**Screening of crystals of space group P4/mmm by density**

Calculations with r2SCAN in GPAW 26.7.0 were performed for one candidate at a time, in order to identify among 14 crystals of space group P4/mmm one whose density is 7.48 g/cm³, within 0.30 g/cm³.

The mean atomic mass of each candidate is already known and is listed below.

```
candidate   mean atomic mass (u)
Al2Ir                      82.06
K2AlF5                     25.02
Cs2SrV4O12                 39.43
HfIr                      185.36
LiMgH2                      8.32
Hg4TeSe2S                 140.00
Al2CoRh                    53.95
K3Bi2SbO9                  53.40
ZrHfC2                     73.43
NaLaHf2O6                  61.49
TiNbCN                     41.70
GeSnSe2                    87.32
ZrHfRu4Si4                 78.63
CsGeI2Br                  107.85
```

In the search, use was made of the tendency, seen in earlier results for crystals of space group P4/mmm, of a higher mean atomic mass to go mostly with a higher density.

A value of 8.02 g/cm³ was obtained for the first candidate, Al2Ir. Too high a result led to the choice of a crystal with a lower mean atomic mass, namely ZrHfC2 (73.43 u), which yielded 9.53 g/cm³. Against the rule of thumb, ZrHfC2 led away from the target. The mean atomic mass is thus not the sole factor, and further candidates were considered. As the value exceeded the target, K3Bi2SbO9, whose mean atomic mass is lower at 53.40 u, was calculated next and gave 6.39 g/cm³. A straight line through the last two results indicates a mean atomic mass near 60.35 u. Among those left, NaLaHf2O6 (61.49 u) is nearest and gave 7.45 g/cm³. The search was accordingly concluded, this crystal being the one that was looked for.